For GePb5C4 (P3m1), the aim is to find the pressure at which the volume per atom becomes 20.27 Å³, within 0.05 Å³. This was done with PBEsol, using VASP. Keep in mind that we can run it at 0, 1, 2 and 3 GPa, and at no other setting.

The first run, at 0 GPa, gave 20.69 Å³. Up to now the value is too high. It is known that pressure lowers the volume per atom. Following that, the search moves on to 2 GPa, where the result is 20.17 Å³. The target lies between the results at 0 GPa and 2 GPa, so the next run was at 1 GPa, in between. It gave 20.42 Å³. 1 GPa and 2 GPa are neighbouring settings, and the target of 20.27 Å³ lies between their results, but neither comes within the tolerance. The closer of the two is 2 GPa, at 20.17 Å³. A straight line between the two results would reach 20.27 Å³ at about 1.6 GPa.